For NiIrRu2 (P2/m), we search for the pressure that brings the density to 14.637 g/cm³, accepting any result within 0.040 g/cm³. All runs use PBEsol in VASP. Runs are available at 0, 5, 10 and 20 GPa and at no other settings.

We begin at 0 GPa and obtain 14.555 g/cm³. The value obtained so far is too low. Since pressure raises the density, the next run uses 10 GPa, which gives 14.979 g/cm³. The target lies between the results at 0 GPa and 10 GPa, so the next run is at 5 GPa, between them. It gives 14.773 g/cm³. The target of 14.637 g/cm³ is bracketed by the results of the adjacent settings 0 GPa and 5 GPa, and neither result lies within the tolerance. This ends the search without a match. The best available is 0 GPa, with 14.555 g/cm³, while a straight line between the two results gives about 1.9 GPa as the setting that would reach the target.